Target: a band gap of 1.37 eV, within 0.10 eV. Candidates: 10 crystals of space group P-43m. Method: PBE in PySCF 2.15.1, one candidate at a time. Before these calculations, all structures had been relaxed with PBEsol.

For all candidates, the mean atomic mass is known in advance:

```
candidate  mean atomic mass (u)
Zr3HfS8                    59.1
Zn4Te3O                    82.5
ScB3N4                     16.7
AlB3As4                    44.9
InB3As4                    55.9
VCu3Se4                    69.7
Hg4Se3S                   133.9
AlB3N4                     14.4
AlB3P4                     22.9
Al4AsP3                    34.5
```

For crystals of space group P-43m, earlier results link the two properties. Those with a higher mean atomic mass mostly have a smaller band gap. The next candidate is chosen on this basis.

First candidate: AlB3N4. Result: 3.63 eV. Above the target, so we move to a higher mean atomic mass. Zn4Te3O has 82.5 u and gives 0.00 eV. The last two results give a linear estimate: a mean atomic mass of about 56.8 u. Of the candidates left, InB3As4 is closest, at 55.9 u. It gives 0.00 eV. Too low. We pick a candidate with a lower mean atomic mass, ScB3N4 (16.7 u). The result is 2.91 eV. A linear estimate from the last two results gives a mean atomic mass of about 37.4 u. The closest remaining candidate is Al4AsP3, at 34.5 u. The result is 1.35 eV. This is the one that was looked for. The search stops after five runs.